# Search among crystals of space group R3m for a given volume per atom

Task: among 17 crystals of space group R3m, find one with a volume per atom of 28.9 Å³, within 0.9 Å³. Method: PW91. Program: VASP. One candidate per run. The mean atomic mass is already known for each candidate:

| candidate | mean atomic mass (u) |
|---|---|
| BaTiO3 | 47 |
| Bi5Sb3 | 176 |
| GaInAsP | 73 |
| Si6GeSn | 45 |
| Li2Ag | 41 |
| Al2SbP | 52 |
| Si6SnPb | 62 |
| Al2O3 | 20 |
| GaAlSb2 | 85 |
| MnZnSe2 | 70 |
| Al3In2Sb5 | 92 |
| GaTlAsP | 95 |
| WMoC | 97 |
| CdHgSeS | 106 |
| Al3In2Bi5 | 136 |
| Li2Cu | 26 |
| ZrTiPb2O6 | 65 |

Earlier data on crystals of space group R3m: mean atomic mass and volume per atom mostly rise together. So a higher mean atomic mass points to a larger volume per atom. This guides the selection.

1. First candidate: Li2Ag. Its volume per atom comes out at 17.6 Å³.
2. Below the target. Next candidate: GaTlAsP, with a higher mean atomic mass of 95 u. Result: 26.1 Å³.
3. A straight line through the last two results puts the target at a mean atomic mass of about 113 u. Closest among those left is CdHgSeS (106 u), which gives 28.4 Å³.

This is the crystal we were looking for. No further candidate is needed.